Search across 12 crystals of space group Cmcm. Target transverse speed of sound: 3.02 km/s ± 0.10 km/s. Each candidate is run with MACE-MPA-0 in MACE 0.3.16. Mean atomic mass is already known for all candidates:

| candidate | mean atomic mass (u) |
|---|---|
| CaSeO4 | 31 |
| BaZr2PbO6 | 62 |
| AlPtRu | 108 |
| YTlGe | 122 |
| Ta2NbC3 | 82 |
| BaCaZr2O6 | 46 |
| Li2AgBi | 83 |
| CdSn2O5 | 54 |
| Ti2NbN3 | 38 |
| Hf2ZnO5 | 63 |
| Si | 28 |
| Li4SiO4 | 13 |

Earlier results on crystals of space group Cmcm show a trend: where mean atomic mass is higher, transverse speed of sound is mostly lower. Candidates are chosen with this in mind. The first crystal calculated is Si, with a transverse speed of sound of 4.38 km/s. This is too high, so a crystal with a higher mean atomic mass comes next: BaZr2PbO6, whose mean atomic mass is 62 u. It gives 3.21 km/s. A straight line through the last two results puts the target at a mean atomic mass of about 68 u. Closest remaining: Hf2ZnO5 (63 u), giving 2.62 km/s. Search closed without a match. From the results so far and the selection rule, the wanted crystal should have a mean atomic mass between 62 u and 63 u, but none of the untried candidates falls in that range. Closest result: 3.21 km/s for BaZr2PbO6.